# Matching a wanted formation energy within crystals of space group Fm-3m

The target is a formation energy of -3.017 eV/atom, within 0.100 eV/atom. The candidates are 9 crystals of space group Fm-3m. Each is calculated in turn with PBE in Quantum ESPRESSO 7.5. Earlier calculations give the mean nearest-neighbour distance of each candidate. The table lists these values.

| candidate | mean nearest-neighbour distance (Å) |
|---|---|
| FeNi7 | 2.4953 |
| Cs2CdHgH6 | 2.3398 |
| K2NiF6 | 2.0600 |
| Ba2CaOsO6 | 2.1821 |
| HfSnPb2O6 | 2.2395 |
| Cs2AuPtF6 | 2.3487 |
| Sr6BiSbN2 | 2.8297 |
| Ba2LaNbO6 | 2.2616 |
| Ba2ZrTiO6 | 2.1989 |

The choice rests on earlier results for crystals of space group Fm-3m. There, a larger mean nearest-neighbour distance mostly comes with a higher formation energy.

The first candidate is Ba2ZrTiO6. Its formation energy comes out as -3.191 eV/atom. The value falls short of the target. We pick a larger mean nearest-neighbour distance. Ba2LaNbO6 has 2.2616 Å and yields -2.994 eV/atom. This crystal is the one we were looking for. The search ends.